Calculations with PBEsol in VASP 6.6.1 were used to find the pressure at which the lattice parameter c of Zn3CdTe3Se (P3m1) came to 13.9469 Å, to within 0.0100 Å. Runs were available for 0, 1.5, 3 and 4.5 GPa, and only for these.

At 0 GPa, the starting point, the result was 14.1589 Å. The result up to this point was too high, and pressure usually shortens the lattice parameters. The search accordingly moved to 1.5 GPa, where the value was 14.0468 Å. The straight line through the last two points crossed the target at about 2.8 GPa. At 3 GPa, the nearest setting, the result was 13.9497 Å. With this the target of 13.9469 Å was met within the tolerance, and the search stopped.